We run MACE with MACE-MPA-0 at several values of the pressure until the lattice parameter a of Pt (fcc) lies within 0.0020 Å of 3.9539 Å. We restrict the calculations to the settings 0, 1.5, 3, 4.5 and 6 GPa, since the setup admits no others.

The first run, at 0 GPa, gives 3.9766 Å. So far the value is too high. We know that pressure usually shortens the lattice parameters. The next run therefore uses 3 GPa and returns 3.9610 Å. A straight line through the two latest runs points to about 4.4 GPa. The closest available setting, 4.5 GPa, returns 3.9536 Å. That meets the tolerance, so no further run is needed.